The question is which of 8 crystals with the fcc structure reaches an elastic constant C44 of 78.88 GPa, within 6.00 GPa. Candidates are calculated one after another using PBE in the unnamed plane-wave code.

Each candidate and its mean nearest-neighbour distance, computed earlier:

| candidate | mean nearest-neighbour distance (Å) |
|---|---|
| Ir | 2.738 |
| Al | 2.857 |
| Rh | 2.708 |
| Cu | 2.565 |
| Ag | 2.933 |
| Ni | 2.489 |
| Fe | 2.462 |
| Sr | 4.261 |

In crystals with the fcc structure, mean nearest-neighbour distance is a useful guide, since earlier results mostly pair a larger mean nearest-neighbour distance with a lower elastic constant C44.

A first calculation for Al gives 34.99 GPa. Since the value is too low, Cu is tried next for its smaller mean nearest-neighbour distance of 2.565 Å. It gives 79.83 GPa. Close enough to 78.88 GPa, so this crystal is the one looked for.